Target for KYSn2O6 (Amm2): lattice parameter c of 5.64 Å, tolerance 0.01 Å. The setting varied is pressure. Calculations use LDA in CP2K 2026.2. The available settings are 0, 2.5, 5 and 7.5 GPa, and no others can be run.

The starting run, at 0 GPa, yields 5.68 Å. As pressure usually shortens the lattice parameters, a value that is too high calls for a step toward 5 GPa. That run gives 5.60 Å. The last two runs put the target at about 2.5 GPa on a straight line. The closest setting, 2.5 GPa, gives 5.64 Å. That meets the target of 5.64 Å within tolerance. Search closed after three runs.